The task here is to find, among 13 crystals of space group R3c, a crystal whose formation energy is -2.14 eV/atom within 0.09 eV/atom. Each candidate is calculated in turn with MACE-MPA-0+D3(BJ) in MACE 0.3.16. As a starting point, earlier calculations supply the mean nearest-neighbour distance of each candidate, summarised below.

```
candidate	mean nearest-neighbour distance (Å)
ScAlO3	1.9153
NaTaS3	2.4036
ScInO3	2.0823
ScGaO3	1.9659
ZnGeO3	1.9092
TaAgO3	2.0858
NbCuS3	2.2956
AlGaO3	1.8847
AlBiO3	1.9828
GaInO3	1.9872
NbAgS3	2.3713
NaSbO3	2.0457
HfZnO3	1.9993
```

We know from earlier results that, within crystals of space group R3c, a larger mean nearest-neighbour distance usually comes with a higher formation energy, and we let this guide the choice.

1. For HfZnO3, the first candidate, the calculation yields -2.84 eV/atom.
2. We are below the target, so a crystal with a larger mean nearest-neighbour distance comes next. For TaAgO3, with 2.0858 Å, the value is -2.17 eV/atom.

TaAgO3 meets the target with -2.17 eV/atom, after two runs.